We seek, among 9 crystals of space group R-3m that contain sodium, a crystal whose density equals 1.33 g/cm³ to within 0.09 g/cm³. Each candidate is computed in turn with PBE in VASP 6.6.1.

The mean atomic mass of each candidate is already known and listed below.

```
candidate,mean atomic mass (u)
Na4AgS3,37
Na3Sb2,62
NaAs3H4,31
NaB6,13
NaSb2,89
Na2BrF,36
Na2IF,48
Na,23
Na2ClF,25
```

For crystals of space group R-3m that contain sodium, earlier results show that a higher mean atomic mass mostly goes with a higher density. This trend guides the choice of the next candidate.

1. The first candidate, Na, gives a density of 1.00 g/cm³.
2. Since the value is too low, NaAs3H4 is tried next, having a higher mean atomic mass of 31 u. It yields 3.70 g/cm³.
3. Next comes Na2ClF, whose mean atomic mass of 25 u is closest to the linear estimate of 24 u. Its result is 2.36 g/cm³.

Combining the completed calculations with the search criterion places the mean atomic mass of the sought crystal between 23 u and 25 u. None of the untested candidates lies within this window. Among the crystals computed so far, Na came closest, with 1.00 g/cm³.